# Step by step: choosing the biaxial strain in the (001) plane for a wanted volume per atom in ZnS (zinc blende)

Using r2SCAN in VASP 6.6.1, we will search for the biaxial strain in the (001) plane at which the volume per atom of ZnS (zinc blende) comes to 19.551 Å³, allowing a deviation of 0.020 Å³. In this tutorial, the only settings we can run are -0.8, 0, +0.8 and +1.6 %.

To begin, a run at +1.6 % yields 19.799 Å³. So far the value is too high. Since stretching a crystal usually gives it more volume, the next setting should lie on the side this points to, so we try 0 %. It gives 19.563 Å³. That is within the tolerance of the target, so the search is finished.